**A target effective electron mass among crystals that contain germanium**

One of 12 crystals that contain germanium is to be found whose effective electron mass is 0.15 mₑ, to within 0.03 mₑ. PBEsol calculations in VASP treat one candidate at a time. Known band gaps of the candidates, from earlier calculations:

| candidate | structure | band gap (eV) |
|---|---|---|
| Ge2SnN4 | Cc | 0.9 |
| MgCdGePbO6 | R3 | 0.6 |
| Ge3SnF8 | C2 | 3.6 |
| CsGeI2Br | Pmm2 | 0.5 |
| SiGe2SnO8 | Cmmm | 1.8 |
| SiGeO4 | Pmma | 4.0 |
| Hf3GeO8 | C2 | 4.6 |
| Hf5GeN8 | R-3m | 0.6 |
| GeSn2N4 | P2_1/m | 0.5 |
| SiGe2SnO8 | Imm2 | 1.8 |
| GeC | zinc blende | 1.5 |
| TiZn2GeO6 | R3 | 2.6 |

In earlier results for crystals that contain germanium, band gaps and effective electron masses mostly rise together. A larger band gap thus suggests a larger effective electron mass. The search starts with GeC, which gives 0.32 mₑ. To lower the result, the next crystal has a smaller band gap: Ge2SnN4, 0.9 eV, giving 0.15 mₑ. This crystal meets the target 0.15 mₑ, and the search ends.